Tuning the band gap of Si3Ge3As2P4 (single layer) by biaxial strain in its plane

The task is to locate the biaxial strain in its plane for which the band gap of Si3Ge3As2P4 (single layer) equals 1.63 eV, with a tolerance of 0.01 eV. All runs use PBE in SIESTA. The calculations start from structures previously relaxed with PBEsol. Calculations are available only at 0, +1, +2 and +4 %, so the question can be answered only for these settings.

The first run, at 0 %, gives 1.68 eV.

Because the opening run at the extreme end of the range already produced a value above the target, the search could move in one direction only. At +2 % the result was 1.63 eV.

This lies within the tolerance, and the search ends.